### The mean nearest-neighbour distance of BeO (P4_2/mnm) as a function of biaxial strain in the (100) plane: locating a target value

For BeO (P4_2/mnm), we look for the biaxial strain in the (100) plane that gives a mean nearest-neighbour distance of 1.6479 Å, accepting a deviation of 0.0020 Å. The runs are done with VASP at the mBEEF level. For this question, only the settings 0, +1, +2 and +3 % are open to us in the runs.

We begin with +2 %, which yields 1.6360 Å.

Known from physics: stretching a crystal usually moves its atoms apart. With the current value too low, the search moves to +3 % and obtains 1.6468 Å.

The result is within the tolerance, which completes the search. In total we made two runs.